This section searches for the biaxial strain in the (0001) plane that brings the minimum direct gap of SnC (P6_3mc) to 0.916 eV, to within 0.007 eV, using PBEsol calculations in the unnamed code. Calculations can be run only at the settings -1.6, -0.8, 0, +0.8 and +1.6 %, so the answer has to be taken from among these values.

The first run, at 0 %, gives 0.871 eV. This lies below the target. To see which way the value moves, a second run is made at -1.6 %, which gives 0.920 eV. This is close enough to the target to fall within the tolerance, and the search finishes with two runs.